## Finding the pressure that sets the lattice parameter a of KAuSeO6 (P312)

The aim is to find the pressure at which KAuSeO6 (P312) has a lattice parameter a of 5.1153 Å within 0.0050 Å, using SevenNet-0 calculations in SevenNet. Runs are available only at 0, 4, 8 and 12 GPa.

At 0 GPa, the starting point, the result is 5.2161 Å. The result so far is too high. Since pressure usually shortens the lattice parameters, the next run uses 8 GPa, which gives 5.1383 Å. A linear estimate from the last two runs puts the target near 10.4 GPa. The closest setting available is 12 GPa, and it yields 5.1185 Å. The value falls inside the tolerance, and the search ends here.

The complete set of runs, in the order they were made, appears in the table below.

| pressure (GPa) | a (Å) |
|---|---|
| 0 | 5.2161 |
| 8 | 5.1383 |
| 12 | 5.1185 |